Selecting from crystals that contain phosphorus by band gap

From a set of 10 crystals that contain phosphorus, a crystal with a band gap of 1.410 eV, within 0.060 eV, is to be found. For this, RPBE+D3 calculations in GPAW 26.7.0 are carried out on one candidate after another. The crystal structures had been relaxed with PBEsol beforehand.

Values of mean atomic mass, already available for each candidate, are as follows.

\begin{tabular}{lr}
\hline
candidate & mean atomic mass (u) \\
\hline
Al2In2PN3 (Cm) & 45 \\
AlGa2P3 (I-4m2) & 43 \\
Ga2AsP (Pm) & 61 \\
GaSb2P3 (Imm2) & 68 \\
AlGa3As3P (Pm) & 61 \\
In2AsP (Pm) & 84 \\
Al2GaInP4 (Amm2) & 45 \\
Al2AsP (Pm) & 40 \\
Al2Ga2SbAsP2 (P-4) & 57 \\
Al5Ga2InAs6P2 (Pm) & 56 \\
\hline
\end{tabular}

For crystals that contain phosphorus, the band gap is mostly smaller where the mean atomic mass is higher, according to earlier results. This relation informs the selection.

The search starts with Ga2AsP, for which the calculation gives 1.218 eV. This is below the target, so a crystal with a lower mean atomic mass is taken next. The choice is Al2Ga2SbAsP2, whose mean atomic mass is 57 u, and it gives 1.115 eV. The value for Al2Ga2SbAsP2 lies further from the target than before, although the rule of thumb suggested otherwise. Factors other than the mean atomic mass therefore play a role. The search is continued. As the value is too low, a candidate with a lower mean atomic mass is selected, namely Al2In2PN3, with 45 u. Its result is 0.000 eV. The result for Al2In2PN3 departs from the expected trend and lies further from the target. This indicates that the mean atomic mass alone does not govern the outcome. The search proceeds nonetheless. Because the result lies below the target, the choice falls on a crystal with a lower mean atomic mass, namely Al2AsP (40 u). The calculated value is 1.389 eV. This crystal is therefore the one sought, and the search ends here.